Which of 13 crystals of two elements has a density of 4.90 g/cm³, to within 0.20 g/cm³, is determined by calculating one candidate after another with PBE in the unnamed plane-wave code. The mean atomic mass of each candidate is already known and is listed in the following table.

```
candidate          mean atomic mass (u)
Ti2C (Fd-3m)                         36
AlSn (WC type)                       73
GaAs (rock salt)                     72
AlCu3 (Pmmn)                         54
SiC3 (P-4m2)                         16
NiCu (P4/mmm)                        61
LaY (R3m)                           114
Fe2Co5 (C2/m)                        58
Na2Pb7 (P-3m1)                      166
Si2Ge (P3m1)                         43
CuSn4 (Ccce)                        108
SiC (zinc blende)                    20
LaB6 (Pm-3m)                         29
```

In earlier results for crystals of two elements, the mean atomic mass and the density mostly increase together. This relation, limited to crystals of two elements, served as a guide in the search.

1. The search is started with Na2Pb7, which gives 7.92 g/cm³.
2. This result is too high, so a crystal with a lower mean atomic mass is taken next: LaY, with a mean atomic mass of 114 u. It gives 5.44 g/cm³.
3. A linear estimate from the two most recent results points to a mean atomic mass of about 103 u. The nearest remaining candidate is CuSn4, with 108 u, for which 7.24 g/cm³ is obtained.
4. For CuSn4, the deviation from the target increased rather than decreased, indicating that the mean atomic mass does not fully account for the result. The search proceeds nonetheless. With the result above the target, Fe2Co5 is selected next for its lower mean atomic mass of 58 u. This yields 8.62 g/cm³.
5. Contrary to the expected trend, the value for Fe2Co5 lies further from the target. This shows that the mean atomic mass is not the only relevant factor, and further candidates are calculated. A crystal with a lower mean atomic mass is required because the result lies above the target. SiC3, with a mean atomic mass of 16 u, is calculated next and gives 3.30 g/cm³.
6. A straight line through the last two results places the target at a mean atomic mass of about 29 u. Of the remaining candidates, LaB6 (29 u) comes closest and gives 4.72 g/cm³.

This crystal is thus the one sought, and no further candidates were calculated. In total, six runs were made.